Tuning the in-plane stress of SiGe2Pb (P-4m2) by biaxial strain in the (001) plane

At which biaxial strain in the (001) plane does the in-plane stress of SiGe2Pb (P-4m2) equal 0.9 GPa, within 0.1 GPa? PET-MAD-S 1.6 calculations in UPET are used to answer this. Runs are available at -1, -0.5, +0.5 and +1 % and at no intermediate or further settings.

Starting at +0.5 %, the calculated value is 0.4 GPa. It is known that more stretching needs more tensile stress. With the current value too low, this points to +1 % as the next setting. The run gave 0.9 GPa. This is sufficiently close to the target of 0.9 GPa, so the search ends after two runs.